**Which of the crystals that contain selenium has the wanted formation energy: work so far**

This search covers 8 crystals that contain selenium. The aim is a formation energy of -1.29 eV/atom, with a tolerance of 0.04 eV/atom, and the formation energy is computed with PET-MAD-S 1.6+D3(BJ) in UPET 0.3.1 for one candidate at a time. Previous calculations supply the volume per atom of each candidate. They are summarised in the following table.

\begin{tabular}{lr}
\hline
candidate & volume per atom (Å³) \\
\hline
GaIn3TeSe3 (P3m1) & 29.4 \\
Sb2SeSI2 (P2\_1/m) & 31.0 \\
Na2Se (antifluorite) & 25.1 \\
Mo3Se2S4 (P1) & 18.8 \\
CaZnSeS (P3m1) & 26.2 \\
Sb4Te2SeS3 (Pm) & 27.9 \\
Ga4Te2SeS (P3m1) & 26.5 \\
BiSb2AsTe5Se (Cm) & 31.3 \\
\hline
\end{tabular}

We let earlier results guide the search. For crystals that contain selenium, those with a larger volume per atom have mostly shown a higher formation energy. The first candidate is GaIn3TeSe3, and its formation energy comes out as -0.61 eV/atom. The target lies lower, so we went to a crystal with a smaller volume per atom: Na2Se, at 25.1 Å³, which gives -1.30 eV/atom. That matches the target of -1.29 eV/atom within the tolerance, and the search ends after two runs.